## Finding a crystal with a target minimum direct gap among crystals of space group P3m1

We search among 14 crystals of space group P3m1 for a crystal with a minimum direct gap of 1.0 eV, within 0.2 eV. We calculate the minimum direct gap for one candidate at a time with GLLB-SC in GPAW 26.7.0. All calculations use structures that we first relax with PBEsol.

For every candidate, the mean atomic mass is already known and appears in the table below.

```
candidate    mean atomic mass (u)
Al2InN3                      35.1
Sr3GeTe                      92.6
GePb2Te2S                   129.0
Pb6Te3Se2S                  151.3
CsRb3CuIrC4                  69.3
GeSn2Te2S                    99.6
ScAlN2                       25.0
GaBP2                        35.6
Al2GaBN4                     23.8
GaBSbP                       58.3
MgZn2SeS2                    49.7
BaAlSiH                      48.4
ZnBeSe2                      58.1
Cd3HgTe4                    131.0
```

The choice of candidates follows a trend seen in earlier results for crystals of space group P3m1. In these, a higher mean atomic mass usually comes with a smaller minimum direct gap.

1. The first candidate is BaAlSiH, whose minimum direct gap comes out at 2.0 eV.
2. A higher mean atomic mass should lower the result, so we calculate CsRb3CuIrC4, with 69.3 u, and find 2.0 eV.
3. This is too high, so we turn to a crystal with a higher mean atomic mass: Sr3GeTe, with a mean atomic mass of 92.6 u, gives 1.6 eV.
4. A straight line through the last two results puts the target at a mean atomic mass of about 127.6 u. Of the remaining candidates, GePb2Te2S comes closest (129.0 u) and gives 1.0 eV.

This makes it the crystal sought, and the search stops here.